At which biaxial strain in the (0001) plane does the band gap of BN (wurtzite) reach 6.739 eV, within 0.020 eV? You answer this with G0W0@PBE calculations in VASP 6.6.1. All calculations use geometries relaxed beforehand with PBE. You can run the calculation only at -2.4, -1.2, 0, +1.2 and +2.4 %.

A first calculation at +2.4 % gives 6.912 eV. The first value is too high, and the setting behind it already lies at the edge of the range. The remaining candidates all lie on one side, and 0 % comes next. It yields 6.744 eV. That meets the target within the tolerance. The search ends here, after two runs.